Here is our question. At which biaxial strain in the (0001) plane does the maximum zone-centre phonon frequency without LO shift of PdTe2 (CdI2 type) reach 183.57 cm⁻¹, within 0.50 cm⁻¹? We answer it with PBE calculations in CP2K. Only the following settings can be chosen for a run: -2, -1, 0 and +1 %.

Let us start with 0 %. The result is 177.30 cm⁻¹. The target is higher than this. With only one run, the direction is unknown. So we also calculate at -1 %, which yields 180.56 cm⁻¹. The last two runs define a straight line. That line hits the target near -1.9 %. We run at -2 %, the nearest setting, and obtain 183.36 cm⁻¹. That is what we wanted. The target of 183.57 cm⁻¹ is reached within the tolerance, and the search ends after three runs.